Mean nearest-neighbour distance of ZnS (zinc blende) as a function of share of Zn replaced by Mg

For ZnS (zinc blende), which share of Zn replaced by Mg gives a mean nearest-neighbour distance of 2.4112 Å, within 0.0060 Å? Each run is a MACE-MPA-0 calculation in MACE. Only the following settings are available: 0, 25, 50, 75 and 100 %.

Start at 50 %. Result: 2.3958 Å. This is too low. One run does not show the direction. A second run at 100 % gives 2.4711 Å. The target lies between the results at 50 % and 100 %. The next run is at 75 %, between them. It gives 2.4141 Å. The result is close enough to the target 2.4112 Å. No further run is needed. For exactly 2.4112 Å, interpolation gives about 71.0 %.

For reference, all runs are shown below in order of execution.

| share replaced (%) | mean nearest-neighbour distance (Å) |
|---|---|
| 50 | 2.3958 |
| 100 | 2.4711 |
| 75 | 2.4141 |